For InCuO2 (P4mm), the Fermi velocity depends on pressure. The aim is a value of 6.248 ×10⁵ m/s, within 0.030 ×10⁵ m/s. The calculations are done with PBEsol in GPAW. The geometries were not relaxed in this step. They had been relaxed with PBE before. The settings at which a calculation may be performed are restricted to 0, 4, 8, 12 and 16 GPa.

A first calculation at 8 GPa gives 6.087 ×10⁵ m/s. Too low so far. One point cannot show the trend. The next run is at 4 GPa, and it gives 5.673 ×10⁵ m/s.

The result got worse. The search turns around to 12 GPa. The value there is 6.162 ×10⁵ m/s. The direction was right. The step was too short. So 16 GPa is next, and it gives 6.248 ×10⁵ m/s. This is within the tolerance. The search ends here.